The aim is to find the pressure that gives MgO (rock salt) a density of 3.54 g/cm³, to within 0.01 g/cm³. Runs with rigid-ion Morse in LAMMPS 22 Jul 2025 settle the question. Runs are available only at the following settings: 0, 1.5, 3, 4.5 and 6 GPa.

The first calculation is done at 0 GPa and comes out at 3.51 g/cm³. Going to 3 GPa is the natural next step, because the value is too low and pressure raises the density. The run at 3 GPa gives 3.57 g/cm³.

From a straight line through the two latest results, the target should be reached at roughly 1.5 GPa. At 1.5 GPa, the nearest setting available, the result is 3.54 g/cm³. That falls within the tolerance, which completes the search in three runs.